The aim was to find, among 15 crystals of space group Immm, a crystal whose formation energy is −0.505 eV/atom to within 0.090 eV/atom. Each candidate was calculated separately using vdW-DF-cx in SIESTA.

The mean nearest-neighbour distance of each candidate is known from earlier calculations and is listed below.

```
candidate  mean nearest-neighbour distance (Å)
Mg5Zn2S7                                  2.59
Hf2NbN3                                   2.22
Hf3GaN2                                   2.26
Cs3BrCl2                                  3.48
Hf3BN2                                    2.30
PtGe2Te3                                  2.83
HfW2GeO8                                  1.96
Ge2PbTe3                                  3.01
Ag3SCl2                                   2.63
NbCr2N3                                   2.05
TiVSi2                                    2.52
HfGeSn2O8                                 2.00
Mg5Zn2O7                                  2.13
Ge2SnTe3                                  3.01
ZrVSi2                                    2.57
```

Among crystals of space group Immm, a larger mean nearest-neighbour distance has generally gone together with a higher formation energy in earlier results. The selection here is guided accordingly. For the first candidate, Hf2NbN3, the formation energy comes out as −1.931 eV/atom. Since the result is below the target, I chose a crystal with a larger mean nearest-neighbour distance, namely PtGe2Te3 (2.83 Å), which gave −0.074 eV/atom. A linear estimate from the last two results points to a mean nearest-neighbour distance near 2.69 Å. The closest remaining candidate is Ag3SCl2, at 2.63 Å, which gives −0.397 eV/atom. Draw a straight line through the last two points. It reaches the target at a mean nearest-neighbour distance of roughly 2.56 Å. ZrVSi2, at 2.57 Å, is the closest match left. It gives −0.402 eV/atom. That is too high, so the next candidate should have a smaller mean nearest-neighbour distance: TiVSi2, at 2.52 Å. It gave −0.472 eV/atom. This is the crystal in question, and the search ends after five runs.